Tuning the formation energy of Sc2Ge2Se5 (P-3m1) by share of Se replaced by S

This section determines the share of Se replaced by S for which the formation energy of Sc2Ge2Se5 (P-3m1) is -1.284 eV/atom within 0.010 eV/atom. All runs use rVV10 in Quantum ESPRESSO 7.5. Runs are available at 0, 40, 60, 80 and 100 % and at no intermediate or further settings.

At 40 %, the first calculation gives -1.100 eV/atom. The result is too high. A second run at 80 % is needed to see the direction of the change and gives -1.210 eV/atom. The change was in the right direction but too small. Going further, to 100 %, gives -1.281 eV/atom. This is within the tolerance, so the search ends after three runs.